We search 13 crystals that contain niobium for a density of states near the Fermi level of 0.21 states/eV per atom, within 0.02 states/eV per atom. Each candidate needs its own calculation. These use optB88-vdW in SIESTA. The structures used here come from an earlier relaxation with r2SCAN.

Each candidate comes with a known mean atomic mass. Here are the values.

| candidate | mean atomic mass (u) |
|---|---|
| Ta2NbW2C5 (C2/m) | 88 |
| NbAlC (R3m) | 44 |
| BaSrTiNbO6 (Pmmm) | 46 |
| Nb4W3Mo (Pm) | 127 |
| Nb2C (CdI2 type) | 66 |
| Ti2Nb3N5 (C2/m) | 44 |
| TaNbC (P3m1) | 95 |
| TaNb4CN4 (Amm2) | 62 |
| Ta2Nb3N5 (C2/m) | 71 |
| BaSrZrNbO6 (Pmmm) | 51 |
| Ta2NbC3 (P-3m1) | 82 |
| NbW (Amm2) | 138 |
| Nb4N3 (I4/mmm) | 59 |

For crystals that contain niobium, earlier results link two properties. A higher mean atomic mass mostly comes with a higher density of states near the Fermi level. We pick candidates with this in mind. We begin with Ta2Nb3N5, which gives 0.36 states/eV per atom. The result is above the target. The next candidate should have a lower mean atomic mass. We take NbAlC, whose mean atomic mass is 44 u. It gives 0.20 states/eV per atom. The result is close enough to the target. This crystal is the answer.